# Locating a crystal with a specified formation energy among crystals that contain zirconium

Which of the 14 crystals that contain zirconium has a formation energy of -0.514 eV/atom, to within 0.100 eV/atom? The formation energy is calculated for one candidate at a time with PBE in GPAW 26.7.0. Values of volume per atom from earlier calculations are available for all candidates:

| candidate | structure | volume per atom (Å³) |
|---|---|---|
| ZrNbO4 | P-4m2 | 11.045 |
| ZrFe6Si6 | P6/mmm | 12.445 |
| ZrHfN2 | P-6m2 | 11.917 |
| ZrSnPb2O6 | P4mm | 14.495 |
| ZrNiP2 | P4/nmm | 14.585 |
| Zr3Hf3Si2O16 | C2 | 10.878 |
| Zr4HfN5 | I4/m | 11.990 |
| ZrSiO4 | P2 | 18.734 |
| Zr2NiPtSn2 | R3m | 20.640 |
| CaZrPd6Si4 | P6/mmm | 16.811 |
| ZrHf2Ti2N5 | Imm2 | 11.068 |
| ZrHf3O8 | C2/c | 11.357 |
| Zr3Si2 | P4/mbm | 18.689 |
| ZrTaSi2 | Pmmm | 16.942 |

The choice of candidate is guided by earlier results for crystals that contain zirconium: in these, the volume per atom and formation energy mostly rise together, so a larger volume per atom points to a higher formation energy.

The first candidate is ZrNiP2, with a calculated formation energy of -0.986 eV/atom. As the value falls short of the target, a crystal with a larger volume per atom is chosen next. This is CaZrPd6Si4, at 16.811 Å³, and the result is -0.594 eV/atom. With this result inside the tolerance, the crystal sought has been found.